Here we have 8 crystals of space group P-3m1 that contain oxygen. We want one whose density is 7.3 g/cm³, give or take 0.1 g/cm³. The runs use PBEsol in VASP, one candidate at a time.

We start from the mean atomic mass, which is known for all candidates:

| candidate | mean atomic mass (u) |
|---|---|
| Mg4ZnHgO6 | 38 |
| BaCa2Ta3O9 | 60 |
| TiSi2O6 | 22 |
| GaAu2BiO4 | 92 |
| ScTlMo2O8 | 47 |
| Ba2ReGeO6 | 63 |
| LaIn2SbO6 | 59 |
| BaSr2Mn3O9 | 41 |

For crystals of space group P-3m1 that contain oxygen, earlier results link mean atomic mass and density. Where the mean atomic mass is higher, the density is mostly higher too. This helps us pick candidates.

The search begins with ScTlMo2O8, which gives 4.4 g/cm³. The result is too low. A crystal with a higher mean atomic mass should help. We choose GaAu2BiO4, at 92 u, and get 10.6 g/cm³. Linear estimate puts the mean atomic mass at about 68 u, so Ba2ReGeO6 (63 u) is next. It gives 7.0 g/cm³. The search is over, and it found nothing. By the results and the search rule, the mean atomic mass of the wanted crystal should be between 63 u and 92 u. No untried candidate has a value there. The best result was that of Ba2ReGeO6, which gave 7.0 g/cm³.